**Biaxial strain in its plane as a route to a target film height in PbI2 (single layer)**

At which biaxial strain in its plane does the film height of PbI2 (single layer) reach 3.73 Å, within 0.01 Å? Calculations with PBE+D3(BJ) in CP2K 2026.2 answer this. Only -1, 0, +1 and +2 % are possible as settings for the runs.

At -1 %, the first value is 3.88 Å. The result of the first run, taken at an end of the available settings, is too high. This leaves the settings on one side only. With +1 %, the calculation gives 3.78 Å. By a linear estimate from the last two runs, the target lies at about +2.0 %. The next run uses the nearest setting, +2 %, and gives 3.73 Å. This is within the tolerance, and the search ends after three runs.